### Crystals that contain selenium with a given elastic constant C33

Which of 12 crystals that contain selenium has an elastic constant C33 of 55.2 GPa, within 3.0 GPa? The elastic constant C33 is calculated with HSE06 in the unnamed plane-wave code, one candidate at a time. For each candidate, the formation energy is known from earlier calculations:

| candidate | formation energy (eV/atom) |
|---|---|
| La2Se3 (P-3m1) | -2.21 |
| ZnSe (R3m) | -0.87 |
| Zn2SeO (P-4m2) | -1.06 |
| AlGaSe5 (I-4) | -0.54 |
| Al3CuP2Se2 (P-4m2) | -0.77 |
| LiGaSe2 (I-42d) | -1.05 |
| CdGeSe2 (P4/mmm) | -0.38 |
| Ga2CuAgSe4 (I-4) | -0.60 |
| KInSe2 (R-3m) | -0.97 |
| InAgSe2 (R-3m) | -0.44 |
| Pd3Se2 (R32) | -0.40 |
| Cd2SeO (P-4m2) | -0.82 |

The candidates are crystals that contain selenium. Earlier results for crystals that contain selenium indicate that a higher formation energy mostly comes with a higher elastic constant C33, and this guides which candidate is tried.

First candidate: InAgSe2, giving 86.5 GPa. The result exceeds the target. Next is KInSe2, whose formation energy is lower at -0.97 eV/atom, and it gives 66.7 GPa. This is too high, so a crystal with a lower formation energy is next: Zn2SeO, with -1.06 eV/atom. It gives 98.5 GPa. With Zn2SeO, the result moved the wrong way despite its formation energy. Other factors play a part, and the search goes on. The next candidate, La2Se3, has a lower formation energy of -2.21 eV/atom and gives 52.3 GPa. The result for La2Se3, 52.3 GPa, meets the target.